## Reaching a target minimum direct gap in SnO2 (rutile) by adjusting the thickness of a film with (100) faces

Using RPBE+D3 in VASP, we look for the thickness of a film with (100) faces that brings the minimum direct gap of SnO2 (rutile) to 1.33 eV, with a tolerance of 0.03 eV. The available settings are limited to 4.8, 7.2, 9.7 and 12.1 Å.

Our first try is at 4.8 Å, which gives 1.87 eV. The value from the first run, made at one end of the range of settings, is too high. The remaining candidates all lie on one side of it. Taking 9.7 Å next, we get 1.45 eV. That moved toward the target without reaching it. The next run is further on, at 12.1 Å, and gives 1.31 eV. The result falls within the tolerance, so the search is finished after three runs.